## Finding a crystal with a chosen ionisation energy among films that contain magnesium

The task is to find, among 9 films that contain magnesium, a crystal with an ionisation energy of 4.912 eV to within 0.080 eV. Each candidate is calculated in turn with vdW-DF-C09 in SIESTA. The calculations start from structures that had already been relaxed with PBEsol.

Values of the band gap from earlier calculations are available for all candidates and appear in the table that follows.

```
candidate	crystal structure	film	band gap (eV)
MgPbSeC(11-20)	R3m	3.9 Å	0.6
Mg2ZnO3(001)	C2/m	5.7 Å	2.2
MgSiO3(100)	–	12 Å, O at the surface	4.5
MgZn3O4(11-20)	P3m1	4.9 Å	2.1
Mg2Si2SeO5(100)	–	12 Å, Se at the surface	0.8
Mg3ZnO4(11-20)	R-3m	4.5 Å	0.6
Mg2Si2SO5(100)	–	12 Å, S at the surface	2.5
MgGeN2(11-20)	P3m1	6.4 Å	1.1
MgZn4Se4S(11-20)	R3m	4.0 Å	2.9
```

The choice of candidates was guided by earlier results for films that contain magnesium, in which a larger band gap mostly came with a higher ionisation energy.

For the first candidate, Mg3ZnO4(11-20), the calculation gives 4.025 eV.

Since the result lies below the target, we turn to a crystal with a larger band gap, namely MgZn3O4(11-20) (2.1 eV), which yields 5.852 eV.

From the last two results, a linear estimate suggests a band gap of about 1.3 eV. Among the remaining crystals, MgGeN2(11-20) (1.1 eV) lies nearest and gives 4.933 eV.

The search thus ends with this crystal as the one that was sought.